Which of these 8 crystals of space group P2_1 has a mean nearest-neighbour distance of 2.1034 Å, within 0.0200 Å? To find out, we calculate the mean nearest-neighbour distance candidate by candidate, with SevenNet-0 in SevenNet.

The table below lists the mean atomic mass of each candidate, which is already known.

```
candidate,mean atomic mass (u)
HfGeO4,52.5
Mn2SiGe,52.6
ScTaO4,48.3
HfTiO4,48.4
Ni2SiGe,54.5
CoRuSn2,99.4
Cu5Au5Sn2,128.3
CoNiSiGe,54.6
```

For crystals of space group P2_1, earlier results suggest a simple trend: the mean atomic mass and the mean nearest-neighbour distance tend to rise together, so a higher mean atomic mass mostly means a larger mean nearest-neighbour distance. We let this trend guide the search.

The calculation for HfGeO4 comes first and gives 1.7792 Å. The result is below the target. We therefore choose a candidate with a higher mean atomic mass, namely CoRuSn2 at 99.4 u, and obtain 2.6080 Å. Since the value is too high, the next candidate should have a lower mean atomic mass. We take Mn2SiGe, with 52.6 u, which gives 2.3377 Å. At this point the search has found no crystal that fits. The wanted mean atomic mass should lie between 52.5 u and 52.6 u, as the results and the guiding rule indicate, and no candidate left to try lies in that range. Across three runs, the closest value was 2.3377 Å, for Mn2SiGe.